**Finding the pressure that gives YNiSb (half-Heusler) a desired mean nearest-neighbour distance**

For YNiSb (half-Heusler), the pressure is sought at which its mean nearest-neighbour distance comes to 2.7115 Å, within 0.0010 Å, by means of PET-MAD-S 1.6 calculations performed with UPET. Calculations are available only at 0, 1, 2 and 3 GPa, so the answer can be given only in terms of these settings.

The first run, at 2 GPa, gives 2.7208 Å.

It is established that pressure usually brings the atoms closer together. As the value found up to this point is too high, the search continued at 3 GPa, where the calculation gave 2.7120 Å.

No further calculation is required, as this result already lies within the tolerance.